This entry determines the strain along [100] under uniaxial stress at which K2Hg3Ge2S8 (C2) attains a band gap of 1.397 eV, within a tolerance of 0.003 eV. The calculations use PBEsol and were run in GPAW 26.7.0. Only the settings -3, -1.5, 0, +1.5 and +3 % are accessible to calculation.

At 0 %, the starting point, the result is 1.423 eV. Being too high, this value calls for a second run, since the direction of change cannot be inferred from one result. At -3 % the value is 1.503 eV.

A linear estimate from the last two results places the target near +1.0 %. The run is therefore made at +1.5 %, the closest setting available, and yields 1.407 eV. Since the last result approached the target without reaching it, the setting is moved further on, to +3 %, yielding 1.399 eV. The deviation from the target is within the tolerance, and the search ends here.